**Density of AlGaIn6N8 (P3m1) as a function of biaxial strain in the (0001) plane**

The aim here is to find the biaxial strain in the (0001) plane at which AlGaIn6N8 (P3m1) has a density of 6.13 g/cm³, within 0.02 g/cm³. The density was calculated with PET-OMat-S in UPET. Only the settings -1.2, 0, +1.2 and +2.4 % are accessible in these calculations.

Starting at 0 %, we obtain 6.33 g/cm³. At this point the value is too high. It is known that stretching a crystal usually lowers its density. Following this, we chose +1.2 %, which gives 6.23 g/cm³.

The linear estimate based on the last two runs is about +2.4 %. At +2.4 %, the nearest setting available, the result is 6.13 g/cm³. The result falls within the tolerance, which completes the search after three runs.

The following table gives the complete list of runs, kept in the order in which they were done.

```
strain (%),density (g/cm³)
0,6.33
1.2,6.23
2.4,6.13
```